At which share of N replaced by P does the lattice parameter a of GaN (wurtzite) reach 3.44 Å, within 0.04 Å? Calculations with PBE in the unnamed code answer this. Runs are possible only at 0, 25, 50, 75 and 100 %.

A first calculation at 50 % returns 3.55 Å.

One point cannot show which way lowers the value, so a second run is made at 75 %: 3.74 Å.

A straight line through the last two runs reaches the target at about 36 %. The nearest available setting, 25 %, gives 3.37 Å.

Between 25 % and 50 % lies the target, 3.44 Å, but neither of these neighbouring settings comes within the tolerance. 25 % gives the closest result, 3.37 Å. Interpolating linearly between the two results gives an estimate of about 35 %.